The task: find, among 9 crystals of space group I4/mmm, a crystal whose density of states near the Fermi level comes within 0.010 states/eV per atom of 0.591 states/eV per atom. SIESTA 5.4.2 computes one candidate after the other with vdW-DF-C09. We take the structures as relaxed with r2SCAN and do not relax them again.

The following table gives the known mean atomic mass of each candidate.

| candidate | mean atomic mass (u) |
|---|---|
| BaCaPd4Bi4 | 143.90 |
| V8Au | 67.17 |
| BaCaPd4As4 | 90.28 |
| Ti2Cu | 53.09 |
| BaCaPd4Sb4 | 109.01 |
| TiTaGe | 100.48 |
| BaCaPd4P4 | 72.70 |
| TiMoGe | 72.15 |
| TiVGe | 57.15 |

Among crystals of space group I4/mmm, a higher mean atomic mass mostly goes with a lower density of states near the Fermi level, according to earlier results. The search uses this to pick its next candidate.

1. The first candidate is BaCaPd4Bi4, and its density of states near the Fermi level comes out at 0.519 states/eV per atom.
2. The result falls short. The next candidate, BaCaPd4Sb4, has a lower mean atomic mass of 109.01 u and yields 0.365 states/eV per atom.
3. Against expectation, BaCaPd4Sb4 takes the result further from the target. The mean atomic mass clearly does not settle everything, and the search goes on. To raise the value, we try BaCaPd4P4, with a mean atomic mass of 72.70 u, which is lower. It returns 0.321 states/eV per atom.
4. The value for BaCaPd4P4 moves the wrong way. Other factors besides the mean atomic mass are at work, so we keep searching. Since the value lies below the target, we choose Ti2Cu for its lower mean atomic mass, 53.09 u. Its result is 0.589 states/eV per atom.

The result meets the target of 0.591 states/eV per atom, so this crystal is the answer.